Calculations with PET-OMAD-S in UPET were performed for one candidate at a time, in order to identify among 12 arsenic-doped crystals that contain carbon one whose substitution energy is -3.226 eV, within 0.200 eV. For each candidate, the distance to the site's neighbours is known from previous calculations and is shown in the table below.

| candidate | crystal structure | defect | mean distance to neighbours (Å) |
|---|---|---|---|
| NbSiC2 | P6_3mc | As-doped, cell of 32 atoms | 2.42 |
| TaSi4C5 | P3m1 | As-doped, cell of 40 atoms | 2.21 |
| Ti3SiC2 | P6_3/mmc | As-doped, cell of 48 atoms | 2.67 |
| Nb2WSi3C6 | P3m1 | As-doped, cell of 48 atoms | 2.23 |
| Si2Ge3C | P3m1 | As-doped, cell of 24 atoms | 2.40 |
| Al3InC3 | P-6m2 | As-doped, cell of 28 atoms | 2.39 |
| TaSiC2 | R3m | As-doped, cell of 28 atoms | 2.37 |
| In2TeC | R3m | As-doped, cell of 28 atoms | 2.69 |
| Ge3C5 | P-43m | As-doped, cell of 64 atoms | 1.95 |
| SiGe5C2 | P3m1 | As-doped, cell of 32 atoms | 2.38 |
| Ta6AlSiC4 | P-6m2 | As-doped, cell of 48 atoms | 2.67 |
| Si3SnC4 | P3m1 | As-doped, −1.5% biaxial strain in the (0001) plane, cell of 32 atoms | 2.19 |

For arsenic-doped crystals that contain carbon, earlier results indicate that the substitution energy is mostly lower where the distance to the site's neighbours is larger. This was taken into account when the candidates were chosen. The calculation for As-doped Ge3C5, taken first, gave 0.800 eV. A crystal with a larger distance to the site's neighbours was needed after this high value, and As-doped NbSiC2, at 2.42 Å, was calculated, giving 1.013 eV. The result for As-doped NbSiC2 moved away from the target, contrary to the rule of thumb, so the distance to the site's neighbours does not alone determine the outcome. The search was continued. A crystal with a larger distance to the site's neighbours was needed after this high value, and As-doped In2TeC, at 2.69 Å, was calculated, giving -3.090 eV. The search was accordingly concluded, this crystal being the one that was looked for.